For PbS (rock salt), the biaxial strain in the (001) plane is sought that gives a band gap of 0.27 eV to within 0.01 eV. Each setting is evaluated with WC in FLEUR. The crystal structures were relaxed beforehand with PBE. Because the runs were restricted to -1.5, -0.75, 0, +0.75 and +1.5 %, intermediate settings are not considered here.

At 0 %, the initial calculation yields 0.37 eV.

A second run at +1.5 % serves to find the direction, as the first value is too high. This run yields 0.44 eV.

From a straight line through the latest two points, the target is expected at about −2.14 %. The next run therefore uses −1.5 %, the closest available setting, and yields 0.27 eV.

The result is close enough to the target value of 0.27 eV, so the search ends after three runs.